Which of 14 crystals that contain indium has a band gap of 1.5 eV, within 0.1 eV? Candidates were calculated one after another with HSE06@PBE in GPAW 26.7.0. For the geometries, we relied on an earlier relaxation with PBE+D3(BJ). Each candidate's mean atomic mass, known in advance, appears in the table below.

\begin{tabular}{lrr}
\hline
candidate & structure & mean atomic mass (u) \\
\hline
GaIn5Se6 & Cm & 93.1 \\
GaIn5Te2Se4 & Cm & 101.2 \\
LiInPBr & R3m & 58.2 \\
In8Te2Se3S3 & Pm & 94.2 \\
Ga3In5Se6S2 & P3m1 & 82.6 \\
Ga6In6TeSe9S2 & P31m & 83.7 \\
InH3O3 & P2\_1/c & 23.7 \\
GaIn3S4 & Cm & 67.8 \\
Ga2In2TeSe3 & Cm & 91.7 \\
Al2InBN4 & Amm2 & 29.5 \\
In2NCl & Pmn2\_1 & 69.8 \\
Al4In4Te2Se3S3 & P3m1 & 72.2 \\
In2SeS & P2/m & 85.2 \\
GaIn3Te4 & Cm & 115.6 \\
\hline
\end{tabular}

Earlier results for crystals that contain indium show that those with a higher mean atomic mass mostly have a smaller band gap, and this trend guided the choice of candidates. The first candidate, InH3O3, gives a band gap of 4.6 eV. Being too high, the value calls for a higher mean atomic mass. For GaIn5Te2Se4, with 101.2 u, the result is 0.6 eV. From the last two results, a straight line meets the target at a mean atomic mass of roughly 83.8 u. Among those left, Ga6In6TeSe9S2 is nearest with 83.7 u, and its result is 1.2 eV. Following the linear estimate of about 75.0 u for the mean atomic mass, the next candidate was Al4In4Te2Se3S3 (72.2 u), which yields 0.7 eV. Moving away from the target, the result of Al4In4Te2Se3S3 shows that the mean atomic mass is not the only relevant factor. We continued with further candidates. Next, LiInPBr was chosen for its lower mean atomic mass of 58.2 u, since the previous value was too low. It yields 1.4 eV. Since its value matches the target of 1.5 eV within the tolerance, this crystal is the one that was looked for.